Selection from crystals that contain nickel by net spin moment per atom

To identify which of 8 crystals that contain nickel reaches a net spin moment per atom of 1.44 μB within 0.05 μB, the net spin moment per atom is calculated candidate by candidate with r2SCAN+rVV10 as implemented in VASP. The crystal structures had previously been relaxed with LDA. Earlier calculations provide the density of states near the Fermi level for each candidate, as summarized below.

| candidate | structure | DOS within 0.2 eV of the Fermi level (states/eV per atom) |
|---|---|---|
| MnFeCo3Ni3 | Pmmm | 0.70 |
| MnNiAg2 | P4/mmm | 0.45 |
| MnAl2Ni | P4/mmm | 0.42 |
| NiPd | R-3m | 0.65 |
| MnZn2Ni | P4/mmm | 0.54 |
| FeNi3 | Cu3Au type | 0.58 |
| Fe3CoNiPd | Amm2 | 0.74 |
| MnFe2Ni3 | P4/mmm | 0.56 |

In earlier results for crystals that contain nickel, crystals with a higher density of states near the Fermi level were mostly found to have a larger net spin moment per atom, and this was taken into account in choosing the next candidate.

For MnAl2Ni, the first crystal calculated, the net spin moment per atom comes out as 0.58 μB.

The value is too low, and Fe3CoNiPd, having a higher density of states near the Fermi level of 0.74 states/eV per atom, is therefore examined. It gives 1.83 μB.

A straight line through the last two results places the target at a density of states near the Fermi level of about 0.64 states/eV per atom. Of the remaining candidates, NiPd comes nearest (0.65 states/eV per atom) and gives 0.59 μB.

The last two results, joined by a straight line, indicate a density of states near the Fermi level of approximately 0.71 states/eV per atom. The candidate closest to this, MnFeCo3Ni3 (0.70 states/eV per atom), gives 1.62 μB.

After four runs, the search was concluded without a match. A density of states near the Fermi level between 0.65 states/eV per atom and 0.70 states/eV per atom is indicated for the sought crystal by the guiding rule and the data collected, but no untried candidate lies within that range. The nearest result was that of MnFeCo3Ni3, 1.62 μB.